The share of Ta replaced by Ti at which TaC (rock salt) reaches a chosen Debye temperature

I looked for the share of Ta replaced by Ti at which TaC (rock salt) has a Debye temperature of 641.58 K, allowing 10.00 K either way, using PBEsol in VASP. As it stands, we can compute results at 25, 50, 75 and 100 % and at no other settings.

The starting point was 75 %, where the result was 787.58 K. This value is too high. As one run does not show which way to go, I tried 100 % next, which gave 943.54 K. On a straight line through the two latest runs, the target falls at about 52 %. The run at 50 %, the closest available, gave 719.57 K. A linear estimate from the last two runs places the target at about 33 %. I ran the nearest available setting, 25 %, and obtained 646.64 K. With this result the target is met within the tolerance, after four runs.